Problem: at which share of S replaced by Se does the density of CdS (zinc blende) reach 5.452 g/cm³, within 0.040 g/cm³? I answer this with PBEsol calculations in VASP. Only the following settings can be computed: 0, 25, 50, 75 and 100 %.

The first run, at 0 %, gives 4.836 g/cm³. I began with the setting at the end of the range. The value there is too low, so the remaining candidates all lie on one side, and I continue with 50 %, which gives 5.266 g/cm³. A linear estimate from the last two runs puts the target at about 72 %. I use the nearest setting, 75 %, and obtain 5.455 g/cm³. With this I have met the target of 5.452 g/cm³ after three runs.